Question: which of the 12 films that contain gallium reaches a band gap of 1.868 eV, within 0.080 eV? It is answered by calculating one candidate at a time with r2SCAN in VASP. From earlier calculations, the candidates have the mean nearest-neighbour distances shown in the table.

```json
[
  {"candidate": "Al2GaInN4(010)", "crystal structure": "Cm", "film": "8.1 Å", "mean nearest-neighbour distance (Å)": 1.888},
  {"candidate": "Ga2Au(111)", "crystal structure": "antifluorite", "film": "7.0 Å", "mean nearest-neighbour distance (Å)": 2.613},
  {"candidate": "GaAlN2(100)", "crystal structure": "Pca2_1", "film": "10.9 Å", "mean nearest-neighbour distance (Å)": 1.850},
  {"candidate": "GaNiIrBi(010)", "crystal structure": "Pmn2_1", "film": "10.5 Å", "mean nearest-neighbour distance (Å)": 2.491},
  {"candidate": "GaCuS2(110)", "crystal structure": "I-42d", "film": "11.3 Å", "mean nearest-neighbour distance (Å)": 2.251},
  {"candidate": "GaP(001)", "crystal structure": "rock salt", "film": "5.1 Å", "mean nearest-neighbour distance (Å)": 2.435},
  {"candidate": "Al2GaAs2P(010)", "crystal structure": "Imm2", "film": "5.9 Å", "mean nearest-neighbour distance (Å)": 2.394},
  {"candidate": "AlGa2SbAs2(100)", "crystal structure": "I-4m2", "film": "6.2 Å", "mean nearest-neighbour distance (Å)": 2.488},
  {"candidate": "GaAs(110)", "crystal structure": "zinc blende", "film": "18.4 Å", "mean nearest-neighbour distance (Å)": 2.443},
  {"candidate": "GaTlSe2(100)", "crystal structure": "I4/mcm", "film": "8.0 Å", "mean nearest-neighbour distance (Å)": 2.630},
  {"candidate": "GaAlSb2(010)", "crystal structure": "Pmc2_1", "film": "22.5 Å", "mean nearest-neighbour distance (Å)": 2.651},
  {"candidate": "AlGaPN(11-20)", "crystal structure": "P3m1", "film": "5.2 Å", "mean nearest-neighbour distance (Å)": 1.981}
]
```

Guide for the choice: in earlier results for films that contain gallium, the band gap is mostly smaller where the mean nearest-neighbour distance is larger.

The first candidate is Al2GaAs2P(010), with a band gap of 0.785 eV. Too low. Next is Al2GaInN4(010), chosen for its smaller mean nearest-neighbour distance of 1.888 Å, and it gives 1.884 eV. Here the crystal meets the target of 1.868 eV, and no further candidates need checking.